We ask at which biaxial strain in the (0001) plane the volume per atom of HfSe2 (CdI2 type) reaches 24.39 Å³, within 0.08 Å³. PBE+D3(BJ) calculations in GPAW 26.7.0 answer this. Calculations are available only at 0, +1, +2 and +3 %.

The search begins at 0 %, with a result of 24.18 Å³.

So far the value is too low. The next setting is +1 %, chosen because stretching a crystal usually gives it more volume. It gives 24.57 Å³.

Results for 0 % and +1 % enclose the target of 24.39 Å³. These settings are neighbours, and both miss the tolerance. The best result is 24.57 Å³, for +1 %. Interpolating linearly gives an estimate of about +0.5 %.